At which pressure does ZrMoN2 (P-6m2) have a change in volume per atom of −1.375 %, within 0.200 %? The calculations below, done with PET-OMat-S in UPET, answer this. Runs are possible only at 2.5, 5, 7.5 and 10 GPa.

Starting at 2.5 GPa gives −0.940 %. With the first run at the limit of the range giving a value that was too high, every remaining setting lies on one side of it. Next in line was 5 GPa, which gave −1.826 %. The search ends without a setting inside the tolerance. 2.5 GPa and 5 GPa are neighbours, and −1.375 % falls between their results, yet both miss it. 2.5 GPa comes closest with −0.940 %. Interpolating linearly between the two gives about 3.7 GPa for −1.375 %.